The question addressed here is at which biaxial strain in the (100) plane the volume per atom of Co2NiRuSi8 (C2/m) reaches 13.605 Å³, within 0.020 Å³. It is answered by PET-OMat-S calculations in UPET. The set of settings at which runs are possible is limited to -2, -1, 0, +1 and +2 %.

Starting at +1 %, the calculation returns 13.718 Å³. The current value is too high. It is known that stretching a crystal usually gives it more volume. The search therefore moves to 0 %, which yields 13.595 Å³.

This value meets the target of 13.605 Å³ within the tolerance, and no further run is needed. If the runs are interpolated, exactly 13.605 Å³ is reached at roughly +0.08 %.